# Searching crystals of two elements for a given maximum zone-centre phonon frequency without LO shift

Among 13 crystals of two elements, I looked for one with a maximum zone-centre phonon frequency without LO shift of 380.5 cm⁻¹, give or take 20.0 cm⁻¹. Each candidate was calculated separately with vdW-DF-cx in SIESTA.

Known mean atomic mass for all candidates:

```
candidate     structure  mean atomic mass (u)
PtTe2         CdI2 type                   150
TiSe2         CdI2 type                    69
TiS2          CdI2 type                    37
HfN           rock salt                    96
Li2O              Pn-3m                    10
SnO2           P4_2/nmc                    50
InAs        zinc blende                    95
MoTe2          P6_3/mmc                   117
ZrNi2       cubic Laves                    70
K2Te       antifluorite                    69
Sb2Te3             R-3m                   125
CoNi             P4/mmm                    59
NiSe2         CdI2 type                    72
```

The earlier results for crystals of two elements point to a trend: a higher mean atomic mass mostly goes along with a lower maximum zone-centre phonon frequency without LO shift. That's what guides the choice here. TiSe2 comes first, at 295.1 cm⁻¹. That's too low, so next is a crystal with a lower mean atomic mass: CoNi, at 59 u. It gives 317.1 cm⁻¹. Going by a straight line through the last two results, the target sits at roughly 30 u in mean atomic mass. Next is TiS2 (37 u), the closest match left, at 374.5 cm⁻¹. It's within the tolerance, so this is the one. Total: three runs.